Target: a pressure of 3 GPa (tolerance 1 GPa) for MoSi2 (I4/mmm), to be reached by adjusting the uniaxial strain along x. Method PBE, code unnamed. Calculations are limited to -5.61, -2.87, -1.64 and +2.38 %.

The search begins at −5.61 %, which gives 13 GPa. The current value is too high. Since stretching a crystal lowers the pressure in it, the next run uses −1.64 %, which gives 3 GPa. At −1.64 %, the result is 3 GPa, which meets the target of 3 GPa. This took two runs.